### Selecting a crystal from crystals of four elements by its minimum direct gap

This part of the report searches 12 crystals of four elements for one with a minimum direct gap of 0.22 eV, within 0.04 eV, and the minimum direct gap of each candidate is calculated in turn with LDA in GPAW 26.7.0. For the structures, I used geometries that had been relaxed earlier with rev-vdW-DF2. Since the mean atomic mass is already available for every candidate, it is given in the following table.

\begin{tabular}{lrr}
\hline
candidate & structure & mean atomic mass (u) \\
\hline
Sn2SbS2I3 & Cmc2\_1 & 100.5 \\
ZnGe2Sn3O6 & P4mm & 55.2 \\
GaInBN3 & Cmcm & 39.6 \\
ZnPbSeS & P-6m2 & 95.9 \\
GeBi2Sb2Te7 & P-3m1 & 135.6 \\
GeSb2Te3Se & Pm & 111.1 \\
Ge8Te2Se5S & Pm & 78.9 \\
MgCdGe2O4 & P4mm & 43.2 \\
Sn2Pb2Se3S & Pm & 115.1 \\
ZrPt2SnS8 & P2 & 71.4 \\
GaAgBr2Cl2 & C2/m & 68.1 \\
WSiBi2O8 & Pm & 63.2 \\
\hline
\end{tabular}

Since earlier results for crystals of four elements show that a higher mean atomic mass generally comes with a smaller minimum direct gap, this was used as a guide in the search.

The first calculation was done for ZrPt2SnS8, and the result is 1.20 eV. Since the result is too high, I chose a crystal with a higher mean atomic mass next, namely GeBi2Sb2Te7 (135.6 u), and it gives 0.22 eV. This is close enough to the target of 0.22 eV, so this crystal is the one that was sought, found after two runs.